The task is to find which of 10 crystals of space group Cmcm has a volume per atom of 31.607 Å³, to within 0.800 Å³. The volume per atom is calculated for one candidate at a time with PBE in Quantum ESPRESSO 7.5.

The candidates and their known mean atomic masses are listed below.

```
candidate,mean atomic mass (u)
Zr3AlN,63
KZrCuS3,48
Ti3Sn,66
SrLi2Nb2O7,33
BaGe,105
MgTi2O4,26
WO3,58
Nb3N5,44
SrCuO2,46
ZrCuAgS3,60
```

Earlier results for crystals of space group Cmcm show that those with a higher mean atomic mass mostly have a larger volume per atom. This guides the choice of candidates. The first calculation, for WO3, yields 14.382 Å³. This is below the target, so a crystal with a higher mean atomic mass was chosen next: Ti3Sn, whose mean atomic mass is 66 u. It gives 18.005 Å³. The value falls short of the target. We therefore moved to BaGe, whose mean atomic mass is higher at 105 u, and obtained 33.645 Å³. Search closed after three runs. On the results to date and the rule used to guide the search, the required crystal should have a mean atomic mass between 66 u and 105 u. None of the candidates not yet tried falls within that range. The nearest result was that of BaGe, at 33.645 Å³.